To find the biaxial strain in the (11-20) plane that gives Cd5HgTe3S3 (P3m1) a mean nearest-neighbour distance of 2.5987 Å (within 0.0020 Å), I ran a series of Stillinger-Weber calculations in LAMMPS 22 Jul 2025. The set of settings is fixed at -1, 0, +1 and +2 %, and runs outside that set are not possible.

I started at -1 %, which gives 2.5839 Å.

Here it helps to recall that stretching a crystal usually moves its atoms apart. The value is currently too low, so the next run uses 0 % and gives 2.5996 Å. That counts as a match for the target, and the search is finished after two runs.